This memo describes a search among 11 crystals that contain arsenic for one with a band gap of 1.45 eV, within 0.06 eV. Candidates are calculated one by one with AM05 in SIESTA 5.4.2. Structural relaxation was carried out in advance with PBEsol, not with the method used for the values reported here. Each candidate is listed below together with its known mean atomic mass.

```json
[
  {"candidate": "AlGa6As4P3", "structure": "R3m", "mean atomic mass (u)": 59.9},
  {"candidate": "Al5As4P", "structure": "I-4m2", "mean atomic mass (u)": 46.6},
  {"candidate": "In5As4P", "structure": "I-4m2", "mean atomic mass (u)": 90.5},
  {"candidate": "SiGeAs2O", "structure": "Cc", "mean atomic mass (u)": 53.3},
  {"candidate": "GaInAsN", "structure": "Pmm2", "mean atomic mass (u)": 68.4},
  {"candidate": "Ga5As4P", "structure": "I-4m2", "mean atomic mass (u)": 67.9},
  {"candidate": "Ga2InSb2As", "structure": "P3m1", "mean atomic mass (u)": 95.5},
  {"candidate": "Al2BSb2As", "structure": "I-4m2", "mean atomic mass (u)": 63.9},
  {"candidate": "Ba2Cu2AsP", "structure": "P-6m2", "mean atomic mass (u)": 84.6},
  {"candidate": "Sn4Sb3As", "structure": "Pm-3m", "mean atomic mass (u)": 114.4},
  {"candidate": "CsKAs2F12", "structure": "P-1", "mean atomic mass (u)": 34.4}
]
```

Earlier results for crystals that contain arsenic show that those with a higher mean atomic mass mostly have a smaller band gap. This guides the choice of the next candidate. Starting with Ba2Cu2AsP, the calculation yields a band gap of 0.00 eV. To raise the result, the next crystal has a lower mean atomic mass: Al2BSb2As, at 63.9 u. Its calculation gives 0.17 eV. The result lies below the target, so Al5As4P is taken next because of its lower mean atomic mass of 46.6 u. It gives 1.42 eV. This is the crystal that was sought, and the search ends.